Out of 9 crystals of four elements we seek one whose effective hole mass is 1.49 mₑ to within 0.05 mₑ, computing the effective hole mass for one candidate at a time with mBJ in VASP. All calculations start from structures that were relaxed earlier with r2SCAN. The band gap of each candidate is known from earlier calculations and is listed in the table below.

```
candidate    structure  band gap (eV)
Al4Ga2AsP5          Cm          2.221
Si6GeSnO16        C2/m          5.259
Rb2SnPbF6       P4/mmm          3.106
Ca2NbBiO6         I4/m          2.568
Mg3Zn3Al4N8         C2          2.992
Zn2Pb3Se2S3         Cm          1.849
MgScGaO4           R3m          5.337
Sr6BiSbN2        Fm-3m          0.849
CaAlSbO         P6_3mc          1.919
```

In earlier results for crystals of four elements, those with a larger band gap mostly also had a larger effective hole mass. This trend is used to decide which candidate to try next.

Candidate 1 is Zn2Pb3Se2S3, giving 0.98 mₑ.

Since the value is too low, the next crystal should have a larger band gap. The choice is Rb2SnPbF6, at 3.106 eV, and it yields 0.37 mₑ.

Rb2SnPbF6 takes the value further from the target, not closer, which shows that the band gap is only part of the picture. The search carries on. Because the last result falls short of the target, MgScGaO4 is taken next for its larger band gap of 5.337 eV. Its result is 1.68 mₑ.

A linear estimate from the last two results places the target near a band gap of 5.013 eV. The closest remaining candidate is Si6GeSnO16, with 5.259 eV, which yields 1.50 mₑ.

This value satisfies the tolerance, and the search among the crystals stops with this one.